Crystals that contain silver: screening by volume per atom

Target: a volume per atom of 13.22 Å³ ± 0.30 Å³, sought among 13 crystals that contain silver. Each candidate is a separate MACE-MPA-0 calculation in MACE.

The mean atomic mass of each candidate is already known and is listed below.

```
candidate    structure  mean atomic mass (u)
InAgAu2          F-43m                   154
CrAgWS4           P2/m                    67
NiCu4AgSn2          Pm                    82
Mg2AgH3O        P4/mmm                    25
Ni3Ag3Sn2          R3m                    92
InAgPt2         P4/mmm                   153
Sc4Cu3AgO8        R-3m                    38
InNiAg        P6_3/mmc                    94
NaAgO2            C2/m                    41
InAgSi2O6        I-42m                    37
InNi3CuAg         P3m1                    77
Fe5Ni4AgPt2       Pmm2                    84
NbAg            P4/mmm                   100
```

Earlier results for crystals that contain silver show that those with a higher mean atomic mass mostly have a larger volume per atom, and this guided the choice of candidates. The first candidate is InNi3CuAg, with a volume per atom of 13.76 Å³. To bring the value down, a candidate with a lower mean atomic mass is needed. CrAgWS4, whose mean atomic mass is 67 u, gives 21.51 Å³. CrAgWS4 did not follow the expected tendency and moved away from the target, so mean atomic mass is only a partial guide. Further candidates follow. With the result too high, the next choice is Mg2AgH3O, which has a lower mean atomic mass (25 u). The calculation gives 11.66 Å³. Taking the last two results as points on a straight line places the target at a mean atomic mass near 32 u. With 37 u, InAgSi2O6 is the nearest remaining candidate. It gives 9.56 Å³. Contrary to the rule of thumb, InAgSi2O6 ended up further from the target. Evidently mean atomic mass is not all that counts. The search goes on. To bring the value up, a candidate with a higher mean atomic mass is needed. NaAgO2, whose mean atomic mass is 41 u, gives 13.72 Å³. As the result exceeds the target, the next candidate has a lower mean atomic mass. Sc4Cu3AgO8 (38 u) yields 13.41 Å³. This crystal is therefore the one sought, and the search ends here.